Worked exercise: finding the pressure that gives CuPt3 (Pmmm) a chosen lattice parameter b

We want the pressure at which CuPt3 (Pmmm) has a lattice parameter b of 3.779 Å. A deviation of up to 0.004 Å is acceptable. The calculations use MEAM in LAMMPS. The allowed settings are 0, 2.5, 5, 7.5 and 10 GPa, and no others.

A first calculation at 10 GPa yields 3.759 Å.

We have a value that is too low. It is known that pressure usually shortens the lattice parameters. That points the search toward 7.5 GPa. With 7.5 GPa we obtain 3.776 Å.

The value matches the target within the tolerance. The search is complete after two runs.